Which of 14 crystals that contain palladium has a maximum atomic spin moment of 2.6 μB, within 0.1 μB? To find out, we run PBEsol calculations in GPAW, one candidate per run.

So we start from what earlier calculations give for the mean nearest-neighbour distance of each candidate:

```
candidate    structure  mean nearest-neighbour distance (Å)
VCoNi3Pd3        P-4m2                                 2.56
Ni2AuPd          I-4m2                                 2.63
Fe3Pd             Cmmm                                 2.60
MnFe6Pd         P4/mmm                                 2.46
MnPd5             Cmmm                                 2.71
FeCo2Ni4Pd       P-4m2                                 2.47
FePdSn2         P6/mmm                                 2.67
CoPd         CsCl type                                 2.56
Co2Ni2PdPt3       P4mm                                 2.61
Mn2Pd5Pt        P4/mmm                                 2.72
MnFePd6         P4/mmm                                 2.70
Co3Pd2PtSi3       Amm2                                 2.33
MnFe2Pd5Pt2       P4mm                                 2.65
Mn2PdPt          F-43m                                 2.65
```

So for crystals that contain palladium, earlier results say the mean nearest-neighbour distance and the maximum atomic spin moment mostly rise together. A larger mean nearest-neighbour distance tends to mean a larger maximum atomic spin moment, and we pick on that basis. The search opens with Mn2PdPt, with a maximum atomic spin moment of 3.5 μB. The value is too high. A crystal with a smaller mean nearest-neighbour distance is taken next, VCoNi3Pd3 (2.56 Å), and gives 1.9 μB. From a straight line through the last two results, we'd want a mean nearest-neighbour distance around 2.60 Å. That points to Fe3Pd (2.60 Å), with a result of 2.7 μB. So the search is over, since this crystal is the one being looked for.